The aim is to find the biaxial strain in the (100) plane at which the volume per atom of Ga2SbAs (P-4m2) reaches 27.19 Å³, within 0.06 Å³. This is determined by calculations with PET-OMat-S in UPET 0.3.1. Results may be obtained at -1.6, -0.8, 0, +0.8 and +1.6 %, but not at intermediate or other settings.

A first calculation at 0 % gives a value of 26.86 Å³.

At this stage the result was too low. It is known that stretching a crystal usually gives it more volume. Accordingly, the search moved to +0.8 %, where the calculated value was 27.18 Å³. This result lies within the tolerance, and the search ended.